The aim was to find which of 10 crystals of space group Im-3m had an elastic constant C12 of 213 GPa, within 7 GPa. The elastic constant C12 was calculated for one candidate at a time with PBEsol in the unnamed code. Values of formation energy for all candidates were available from earlier calculations and are tabulated below.

| candidate | formation energy (eV/atom) |
|---|---|
| Ti3Mo5 | -0.09 |
| V3W5 | -0.09 |
| Fe4Co3Pt | 0.02 |
| Nb3W5 | -0.06 |
| Mn3AlCo4 | -0.16 |
| K3W4O12 | -2.25 |
| LiMg4B3N6 | -0.80 |
| Mn3AlIr4 | -0.28 |
| GaNi4Ge3 | -0.19 |
| K4Br3Cl | -1.83 |

The search drew on earlier results for crystals of space group Im-3m, in which a higher formation energy mostly coincided with a higher elastic constant C12.

For GaNi4Ge3, the first candidate, the result was 143 GPa. Since the value fell short of the target, Fe4Co3Pt was chosen for its higher formation energy of 0.02 eV/atom. Its result was 214 GPa. This crystal met the target, so the search stopped here.